Using VASP with PBE, we vary the biaxial strain in the (001) plane for Nb2SiC (P4/mmm) until its Fermi velocity comes to 5.465 ×10⁵ m/s, within 0.020 ×10⁵ m/s. Only the settings -2, -1, 0, +1 and +2 % can be computed, and the search is restricted to them.

The first run, at 0 %, gives 5.656 ×10⁵ m/s. This is too high, and one run does not show which way to go. A second run at −1 % gives 5.756 ×10⁵ m/s.

A straight line through the last two runs reaches the target at about +1.9 %. The nearest available setting is +2 %, which gives 5.456 ×10⁵ m/s. That meets the target of 5.465 ×10⁵ m/s within the tolerance. The search ends after three runs.